Which of 13 films with (11-20) faces that contain sulfur has an electron affinity of 4.30 eV, within 0.06 eV? We calculate the electron affinity with PBEsol in VASP, one candidate at a time.

Here is the band gap of each candidate, as found in earlier calculations.

| candidate | crystal structure | film | band gap (eV) |
|---|---|---|---|
| LiAlS2(11-20) | P3m1 | 9.4 Å | 2.3 |
| Zn3BeSeS3(11-20) | P3m1 | 3.7 Å | 3.4 |
| Zn3Cd2Te2S3(11-20) | R3m | 8.2 Å | 1.6 |
| RbGdS2(11-20) | R-3m | 4.1 Å | 2.1 |
| Ge4SnTe2S3(11-20) | R3m | 8.1 Å | 0.8 |
| YCuSO(11-20) | R3m | 9.5 Å | 1.6 |
| ScInS2(11-20) | – | 7 Å, S at the surface | 1.0 |
| Mg2Zn3Se2S3(11-20) | R3m | 5.9 Å | 2.6 |
| Cd2TeS(11-20) | P3m1 | 8.7 Å | 1.6 |
| Ge5Te2Se2S(11-20) | R3m | 6.0 Å | 0.5 |
| Cd2HgTeS2(11-20) | P3m1 | 6.4 Å | 1.3 |
| MgCdSeS(11-20) | – | 8 Å, Se at the surface | 2.1 |
| Cd2SeS(11-20) | P3m1 | 6.3 Å | 1.9 |

Earlier results give us a rule of thumb for films with (11-20) faces that contain sulfur. When the band gap is larger, the electron affinity is mostly smaller. This guides which candidate we try.

Our first calculation is for Cd2SeS(11-20). It gives 4.07 eV. We are below the target. So we look for a smaller band gap. Zn3Cd2Te2S3(11-20), at 1.6 eV, gives 3.85 eV. This is further from the target than before, even though Zn3Cd2Te2S3(11-20) was chosen by the rule of thumb. Clearly the band gap is not the only thing that matters. We keep going. We are below the target. So we look for a smaller band gap. ScInS2(11-20), at 1.0 eV, gives 4.00 eV. Too low. The next candidate should have a smaller band gap. We choose Ge5Te2Se2S(11-20), whose band gap is 0.5 eV, and get 4.31 eV. This is the crystal we were looking for.